We are looking among 11 crystals of space group C2/m that contain nitrogen for one with a density of 7.54 g/cm³, give or take 0.30 g/cm³. Candidates are calculated one by one with PBEsol in SIESTA. Here is the known mean atomic mass for every candidate.

```
candidate	mean atomic mass (u)
Hf7NbN8	90.9
Y2Sc2AlN5	36.5
Ti7NbN8	33.8
Hf3CN2	95.9
Sc5AlN6	28.0
Y2ScInN4	49.2
Sc4AlInN6	33.8
Ti4NbN5	35.4
Zr7NbN8	52.7
LaSc4InN6	43.1
ZrHf5N6	89.0
```

The choice is guided by earlier results for crystals of space group C2/m that contain nitrogen, where a higher mean atomic mass usually came with a higher density.

The first candidate is Hf3CN2, and its density comes out at 13.58 g/cm³.

The result is above target, so a lower mean atomic mass is called for. Zr7NbN8 has 52.7 u and comes out at 7.48 g/cm³.

That matches the target of 7.54 g/cm³, and the search ends with this crystal.